## Matching a target Young's modulus within crystals of space group Cmmm that contain fluorine

The search looks among 11 crystals of space group Cmmm that contain fluorine for one with a Young's modulus of 60 GPa, to within 3 GPa. Candidates are calculated one after the other with PET-MAD-S 1.6 in UPET.

Earlier calculations provide the mean nearest-neighbour distance for all candidates, shown in the table.

| candidate | mean nearest-neighbour distance (Å) |
|---|---|
| Cs3RbF4 | 2.9267 |
| YSc2F9 | 2.0313 |
| Li2YTe2F | 2.6122 |
| YAg2Te2F | 2.7281 |
| LuSc2F9 | 2.0248 |
| K2YTe2F | 2.8297 |
| Mo2P3F3 | 2.1441 |
| RbK3F4 | 2.6751 |
| NaAsF4 | 2.0732 |
| Sc2BiF9 | 2.0479 |
| NbNF | 2.0451 |

Earlier results for crystals of space group Cmmm that contain fluorine show that those with a larger mean nearest-neighbour distance mostly have a lower Young's modulus. This guides the choice of the next candidate.

1. For the first candidate, YSc2F9, the result is 96 GPa.
2. Since the value is too high, the search turns to a larger mean nearest-neighbour distance, choosing Mo2P3F3 (2.1441 Å). It gives 114 GPa.
3. Contrary to the rule of thumb, Mo2P3F3 took the value further from the target. The mean nearest-neighbour distance is evidently not the only factor, and the search goes on. To bring the value down, a crystal with a larger mean nearest-neighbour distance is chosen: Li2YTe2F, at 2.6122 Å. It gives 60 GPa.

With this result the target is met, and the search among the crystals is complete.